Goal: pick, from 12 crystals of three elements, a crystal with an effective hole mass of 1.545 mₑ within 0.060 mₑ. The effective hole mass comes from TPSS runs in VASP 6.6.1, one candidate at a time. Earlier calculations give the band gap of each candidate, as listed below.

```
candidate	structure	band gap (eV)
CaZn3O4	I-42m	1.52
KGeI3	cubic perovskite	0.56
LiGaO2	I4_1/amd	3.39
RbGeI3	cubic perovskite	0.61
Ga2Si2O7	C2/m	3.76
HfGeO4	Cmmm	1.62
Mg3Te2Se	Imm2	2.33
Al2TeS2	I4_1md	2.85
Hf2SeN2	P-3m1	0.66
ScInN2	R-3m	1.92
Hf2SN2	P-3m1	0.93
ScPS4	I-4	1.64
```

For crystals of three elements, earlier results link a larger band gap to a larger effective hole mass in most cases, and the search follows this trend.

First, CaZn3O4 yields 1.056 mₑ. That is too low, so the next candidate has a larger band gap: Mg3Te2Se, at 2.33 eV. It gives 0.780 mₑ. The result for Mg3Te2Se moves away from the target, against the rule of thumb, so band gap is not the only factor. The search continues. To raise the value, we pick a crystal with a larger band gap, LiGaO2 at 3.39 eV. It gives 1.442 mₑ. A linear estimate places the target at about 3.55 eV in band gap, so we run Ga2Si2O7, whose band gap of 3.76 eV is nearest. The result is 1.528 mₑ. That value meets the target, which identifies this crystal and ends the search.